The aim here is to find the pressure at which AsI3 (R-3) has an effective electron mass of 0.36 mₑ, within 0.01 mₑ, using rev-vdW-DF2 calculations in VASP 6.6.1. The permitted settings are fixed at 0, 1, 2 and 4 GPa, and no other values can be requested.

At 0 GPa, the initial run yields 0.46 mₑ. The first run used a setting at the end of the available range, and its result was too high. Only settings on one side therefore remain, and the next to try is 1 GPa, which gives 0.39 mₑ. Still short of the target, although the direction was correct. A run further on, at 4 GPa, returns 0.31 mₑ. A straight line through the last two runs reaches the target at about 2.1 GPa. The nearest available setting is 2 GPa, which gives 0.35 mₑ. This lies within the tolerance, so the search ends.